The task: find, among 14 crystals that contain lead, a crystal whose mean nearest-neighbour distance is 2.0398 Å, within 0.0200 Å. Each candidate gets its own LAK calculation in VASP.

We already know the mean atomic mass of every candidate, as the table shows.

| candidate | mean atomic mass (u) |
|---|---|
| NbPb2O4 (I4/mmm) | 81.61 |
| ZrTiPb2O6 (Imm2) | 64.95 |
| ZrSnPb2O6 (P4/mmm) | 72.03 |
| AlPb2BiO6 (P4/mmm) | 74.64 |
| WMoPb2O8 (I-4) | 68.52 |
| Cs4SnPb3Br12 (Im-3m) | 111.54 |
| Sc2SnPbO6 (Pmm2) | 51.18 |
| HfPbO3 (cubic perovskite) | 86.74 |
| ScTaPb2O6 (Amm2) | 73.63 |
| BaNaRePbO6 (F-43m) | 64.97 |
| TaPbSbO6 (F-43m) | 67.32 |
| SrTi2PbO6 (P-6m2) | 48.65 |
| TiPbS3 (P4mm) | 70.25 |
| Si2Ge3Pb (P3m1) | 80.21 |

The choice follows a trend seen in earlier results for crystals that contain lead. Those with a higher mean atomic mass mostly have a larger mean nearest-neighbour distance.

The first candidate is Si2Ge3Pb. It gives 2.4842 Å.

We need a lower value, so we choose ZrTiPb2O6, with a lower mean atomic mass of 64.95 u. Its result is 2.0465 Å.

After two runs, ZrTiPb2O6 reaches 2.0465 Å and meets the target.